### Tuning the density of Si2GeO6 (C222) by biaxial strain in the (001) plane

The workflow varies the biaxial strain in the (001) plane for Si2GeO6 (C222). It stops when the calculated density is within 0.01 g/cm³ of 2.78 g/cm³. All runs use PBEsol in Quantum ESPRESSO. Runs are possible only at the following settings: -2.4, -1.2, 0, +1.2 and +2.4 %.

At -1.2 %, the first run gives 2.86 g/cm³. The current value is too high. It is known that stretching a crystal usually lowers its density. The search therefore moves to 0 %, which gives 2.83 g/cm³. The last two results define a straight line. This line meets the target at about +2.0 %. The next run uses the nearest setting, +2.4 %, and gives 2.79 g/cm³. The result matches the target of 2.78 g/cm³ within the tolerance. No further runs are needed.